The question is which of 15 crystals that contain cadmium reaches a formation energy of −2.368 eV/atom, to within 0.090 eV/atom. Each candidate is calculated in turn using PBEsol in VASP. The table below lists the volume per atom of every candidate, taken from earlier calculations.

| candidate | volume per atom (Å³) |
|---|---|
| Cd4SeS3 (Cm) | 25.64 |
| Cd2Os2O7 (Fd-3m) | 12.01 |
| ZnCd3Te3Se (R3m) | 31.09 |
| ZnCdWMoO8 (P2) | 11.71 |
| CdPbO3 (cubic perovskite) | 14.59 |
| ZnCd2Se3 (P3m1) | 26.23 |
| SmCdPd (P-62m) | 22.24 |
| ZnAl4CdO8 (Cm) | 10.26 |
| ZnCdHgS3 (Imm2) | 23.03 |
| MgCdSe2 (Pmc2_1) | 27.17 |
| Li2CdPb (Heusler) | 19.10 |
| Cd3TeS2 (Cmc2_1) | 27.59 |
| Cd3Hg3Te4S2 (Pm) | 31.20 |
| Ti2ZnCdO6 (R3) | 10.98 |
| Mg2Cd2TeS3 (Pmmm) | 20.83 |

The next candidate was chosen using a trend from earlier results for crystals that contain cadmium: a larger volume per atom mostly goes with a higher formation energy.

Starting with Li2CdPb, the calculated formation energy is −0.291 eV/atom. This is too high, so a crystal with a smaller volume per atom is next: Ti2ZnCdO6, whose volume per atom is 10.98 Å³. It gives −2.418 eV/atom. This crystal is therefore the one the search was looking for.